I used MACE-MPA-0 in MACE to find which of 13 crystals of four elements reaches a formation energy of -2.586 eV/atom. The tolerance was 0.100 eV/atom, and each run covered one candidate.

Each candidate's volume per atom is known from earlier calculations, as follows:

\begin{tabular}{lrr}
\hline
candidate & structure & volume per atom (Å³) \\
\hline
VCo2NiSi2 & Pmn2\_1 & 11.50 \\
AlGa3Ag4O8 & P-3m1 & 12.28 \\
ZrNbSi2O8 & P-4m2 & 10.14 \\
TiCrSiN & R3m & 11.41 \\
Si3Ge2Sn2C3 & P3m1 & 17.14 \\
PdPt5SiGe2 & Pm & 15.42 \\
ScAlBN3 & P3m1 & 10.24 \\
CdPb2Se2S & Immm & 27.18 \\
Ba2ZnOsO6 & Fm-3m & 13.93 \\
Ti2Nb2C3N & I4/mmm & 10.64 \\
CaLi2SiO4 & P3\_121 & 11.15 \\
Nb2Co8CuMo & P-4m2 & 12.29 \\
InCuAgAu & Pmm2 & 17.73 \\
\hline
\end{tabular}

I went by a trend seen in earlier results for crystals of four elements. Those with a larger volume per atom mostly have a higher formation energy.

1. I started with CdPb2Se2S, which gives -0.531 eV/atom.
2. Too high, so I picked InCuAgAu, whose volume per atom is smaller at 17.73 Å³. Its result is -0.001 eV/atom.
3. With InCuAgAu, the rule of thumb failed. Other factors besides volume per atom matter here. To bring the value down, a crystal with a smaller volume per atom is chosen: ZrNbSi2O8, at 10.14 Å³. It gives -2.532 eV/atom.

That settles it, after three runs in total.